For 10 crystals that contain tungsten I look for a density of states near the Fermi level of 0.472 states/eV per atom, allowing 0.020 states/eV per atom. The density of states near the Fermi level is calculated in VASP 6.6.1 with rVV10, one candidate after another. Before these calculations I relaxed the crystal structures with a different method, r2SCAN. For every candidate I already have the mean atomic mass, as the following table shows.

```
candidate  structure  mean atomic mass (u)
NbWSi2Ge2       C2/m                  79.7
W2GeC       P6_3/mmc                 113.1
WGe2          I4/mmm                 109.7
NbW             Cmme                 138.4
Ta3W2           Fmmm                 182.1
W2Mo3           Fmmm                 131.1
Ta4W            I4/m                 181.5
ZrTaWN3         P3m1                  83.0
Nb3W2           Fmmm                 129.3
W2MoSi5Ge         Cm                  75.2
```

I choose candidates with the help of earlier results for crystals that contain tungsten: in these, the mean atomic mass and the density of states near the Fermi level mostly rise together, so a higher mean atomic mass points to a higher density of states near the Fermi level.

1. Ta3W2 comes first and gives 0.855 states/eV per atom.
2. The value exceeds the target. Next comes W2Mo3, with a lower mean atomic mass of 131.1 u, and it gives 0.550 states/eV per atom.
3. A linear estimate from the last two results places the target near a mean atomic mass of 118.1 u. The closest remaining candidate is W2GeC (113.1 u). It gives 0.474 states/eV per atom.

The result 0.474 states/eV per atom for W2GeC lies close enough to 0.472 states/eV per atom, and I stop here, having made three runs.